The candidates are 10 crystals that contain strontium. The goal is a maximum zone-centre phonon frequency without LO shift of 301.32 cm⁻¹, within 30.00 cm⁻¹. Each candidate is calculated separately with PET-OMAD-S in UPET 0.3.1.

The mean atomic mass of every candidate is already known and is listed below.

```
candidate    structure  mean atomic mass (u)
Sr2Zr2P3Cl3       Amm2                 55.70
SrPb              Cmcm                147.41
SrMg2AsP          P4mm                 48.43
SrCuSeF         P4/nmm                 62.28
Sr2VInO6        P4/mmm                 43.70
SrAl2Ga2          Imm2                 56.21
CsSr2AsI2        P-6m2                106.15
SrSi2             R-3m                 47.93
NaSrP            P-62m                 47.19
SrN2            I4/mmm                 38.54
```

Among crystals that contain strontium, a higher mean atomic mass mostly goes with a lower maximum zone-centre phonon frequency without LO shift. The search uses this to choose the next candidate.

SrPb is calculated first. It gives 114.36 cm⁻¹.

This result is too low. The next candidate therefore has a lower mean atomic mass. It is CsSr2AsI2, with a mean atomic mass of 106.15 u. Its result is 175.61 cm⁻¹.

The target is higher than this result. The next choice is SrCuSeF, whose mean atomic mass is lower, at 62.28 u. It gives 296.02 cm⁻¹.

This crystal meets the tolerance. The search among candidates is complete.